At which biaxial strain in the (110) plane does the density of BaCaTi2O6 (P4/mmm) reach 5.09 g/cm³, within 0.02 g/cm³? LDA calculations in Quantum ESPRESSO answer this. Calculations are available only at the following settings: -2.4, -1.2, 0, +1.2 and +2.4 %.

At 0 %, the first run yields 5.26 g/cm³. Because stretching a crystal usually lowers its density and the value so far is too high, +1.2 % is the setting to try next. It gives 5.18 g/cm³.

A straight line through the two latest runs gives about +2.5 %. Rounded to the nearest setting, +2.4 %, the run yields 5.09 g/cm³. The result meets the target of 5.09 g/cm³ within the tolerance, so no further run is needed. The search took three runs.